# Searching among crystals that contain selenium for a given longitudinal speed of sound

Worked exercise: from a list of 12 crystals that contain selenium, identify one with a longitudinal speed of sound of 4.094 km/s, give or take 0.060 km/s. The calculations use optB88-vdW in SIESTA 5.4.2 and are done one by one.

The table below gives the volume per atom of each candidate, taken from earlier calculations.

| candidate | volume per atom (Å³) |
|---|---|
| Mg2InAgSe4 (I-42m) | 27.9 |
| CdSe (zinc blende) | 29.6 |
| Mg5TeSe2S2 (I-4m2) | 26.9 |
| Mg3Se2S (I-4m2) | 25.8 |
| Pb4Se3S (Pm-3m) | 29.8 |
| Sn4Se3S (Pm-3m) | 28.0 |
| ZnSe (R3m) | 23.3 |
| Pb2SeSO6 (Pm) | 15.8 |
| Cd3HgSeS3 (P3m1) | 27.2 |
| VCu3SeS3 (R3m) | 20.2 |
| Mg4Se3S (Pm-3m) | 20.4 |
| Ge2SeS (R-3m) | 22.4 |

In earlier results for crystals that contain selenium, those with a larger volume per atom have mostly had a lower longitudinal speed of sound, so we choose candidates with this in mind.

For the first candidate, ZnSe, we obtain a longitudinal speed of sound of 4.412 km/s. Too high, so a larger volume per atom is wanted. We take Mg3Se2S (25.8 Å³), which yields 5.123 km/s. This result for Mg3Se2S runs against the rule of thumb, showing that other things besides the volume per atom matter. The search continues. Since the value is too high, we choose Pb4Se3S, with a larger volume per atom of 29.8 Å³, and obtain 3.397 km/s. Drawing a straight line through the two most recent results, we expect the target near a volume per atom of 28.2 Å³. The closest remaining candidate is Sn4Se3S, at 28.0 Å³, which yields 4.067 km/s. With this result we have found the crystal sought, and the search ends.